The question is what pressure brings the change in volume per atom of Hf3Ti3C4 (P3m1) to −6.93 %, give or take 0.30 %. It is settled by r2SCAN calculations in VASP. The choice is restricted to 4, 8, 12 and 16 GPa.

Starting at 4 GPa, the value comes out at −2.54 %. 8 GPa comes next and gives −4.81 %. The opening run, made at the end of the range, came out too high, which left only one direction to search. A straight line through the last two runs reaches the target at about 11.7 GPa. The nearest available setting, 12 GPa, gives −6.85 %. That meets the target: at 12 GPa the value is −6.85 %, against −6.93 %, after three runs.